### Locating the biaxial strain in the (0001) plane that yields the required in-plane stress in BP (wurtzite)

This entry records a search for the biaxial strain in the (0001) plane that brings the in-plane stress of BP (wurtzite) to 3.12 GPa, with a tolerance of 0.40 GPa. Each run uses GFN1-xTB in tblite. The settings open to calculation are limited to -1, -0.5, +0.5 and +1 %.

Starting at -0.5 %, the result is -2.17 GPa. At this stage the result is too low. It is known that more stretching needs more tensile stress, so the search moved to +0.5 %, which gave 2.09 GPa.

This moved towards the target but fell short. A run further on, at +1 %, gives 4.10 GPa. The search stops here with no setting inside the tolerance. Between the neighbouring settings +0.5 % and +1 % the result passes 3.12 GPa, and a straight line through the two results reaches it at roughly +0.76 %. The closest actual result is that of +1 %, 4.10 GPa.